Search over pressure for ZnCO3 (R-3c): the mean nearest-neighbour distance should come to 1.4497 Å within 0.0020 Å. Calculations: MACE-MPA-0, MACE 0.3.16. Only the settings 0, 5, 10, 15 and 20 GPa are open for runs.

The first run, at 0 GPa, gives 1.4680 Å. Current value: too high. It is known that pressure usually brings the atoms closer together. This points to 5 GPa as the next setting, and it gives 1.4577 Å. The last two points put the target near 8.9 GPa on a straight line. Run at 10 GPa, the nearest available, gives 1.4490 Å. This is within the tolerance, so the search ends.

The full set of runs follows, in order of execution.

```
pressure (GPa),mean nearest-neighbour distance (Å)
0,1.4680
5,1.4577
10,1.4490
```